## Screening crystals of space group Pmc2_1 that contain boron by Young's modulus

Candidates: 8 crystals of space group Pmc2_1 that contain boron. Target Young's modulus: 302.3 GPa, within 10.0 GPa. Method: MACE-MPA-0 in MACE, one candidate at a time.

The table lists the volume per atom for each candidate. The values come from earlier calculations.

| candidate | volume per atom (Å³) |
|---|---|
| InBPN | 14.45 |
| AlBPN | 11.99 |
| MnFeB2 | 7.86 |
| FeMoB2 | 9.28 |
| LaLuB8 | 10.47 |
| LuYB8 | 9.95 |
| AlBAsN | 13.11 |
| ScNbB2 | 12.21 |

Earlier results cover crystals of space group Pmc2_1 that contain boron. In these, the Young's modulus is mostly lower where the volume per atom is larger. The search uses this as a guide. The search starts with AlBPN. The result is 115.3 GPa. The result falls short of the target. So the search moves to a smaller volume per atom, picking FeMoB2 (9.28 Å³). The result is 336.9 GPa. The linear estimate calls for a volume per atom near 9.70 Å³. The closest remaining candidate is LuYB8, with 9.95 Å³. The result is 303.0 GPa. This crystal fits the requirement. No further candidates are needed.